# Biaxial strain in the (0001) plane as a control on the density of TaNbCN (P3m1)

At which biaxial strain in the (0001) plane does the density of TaNbCN (P3m1) come to 11.27 g/cm³, within 0.01 g/cm³? We answer this with PBE calculations in VASP. Runs are available at -0.5, 0, +0.5 and +1 % and at no other setting.

Our first run uses 0 % and returns 11.35 g/cm³. The value so far is too high. Since stretching a crystal usually lowers its density, the search moves to +0.5 %, which gives 11.27 g/cm³. At +0.5 %, we obtain 11.27 g/cm³, within the tolerance of the target, after two runs.